Aim: among 10 tin-doped crystals, find one with a maximum gap near the Fermi level of 1.38 eV, within 0.05 eV. Candidates are calculated one by one with PBE in CP2K 2026.2. Earlier calculations give the following distance to the site's neighbours for the candidates.

```
candidate,crystal structure,defect,mean distance to neighbours (Å)
Al3SbAs2,I-4m2,"Sn-doped, cell of 30 atoms",2.64
ScZnInO4,R3m,"Sn-doped, cell of 28 atoms",2.22
SiO2,P4_2/mnm,"Sn-doped, cell of 48 atoms",2.00
ZrHfSi2S2,P4mm,"Sn-doped, cell of 24 atoms",2.87
Al3As2P,I-4m2,"Sn-doped, cell of 30 atoms",2.67
K2NbSbO6,Fm-3m,"Sn-doped, cell of 40 atoms",2.08
Al2InP3,Cmc2_1,"Sn-doped, cell of 36 atoms",2.64
Al2AsP,P-4m2,"Sn-doped, cell of 32 atoms",2.61
PbS,rock salt,"Sn-doped, cell of 32 atoms",2.97
Na3AsS4,I-43m,"Sn-doped, cell of 32 atoms",2.42
```

Among tin-doped crystals, those with a larger distance to the site's neighbours have mostly had a smaller maximum gap near the Fermi level in earlier results. The choice follows this trend.

1. First candidate: Sn-doped Al3SbAs2, with a maximum gap near the Fermi level of 0.87 eV.
2. Since the value is below the target, Sn-doped Na3AsS4 follows, with its smaller distance to the site's neighbours of 2.42 Å. It gives 1.42 eV.

This crystal is the one sought. Search complete.